# Choosing the strain along [001] under uniaxial stress for a target mean nearest-neighbour distance in Fe3NiB4 (Imm2)

The task is to find the strain along [001] under uniaxial stress at which the mean nearest-neighbour distance of Fe3NiB4 (Imm2) reaches 1.9249 Å, within 0.0020 Å. We answer this with PBEsol calculations in VASP. The available settings are -3, -2, -1 and 0 %. Nothing in between can be computed.

The first run, at 0 %, gives 1.9474 Å. A value that is too high has to be corrected, and because stretching a crystal usually moves its atoms apart, the correction means going to -2 %. That run gives 1.9258 Å. That is close enough to 1.9249 Å, and the search ends after two runs.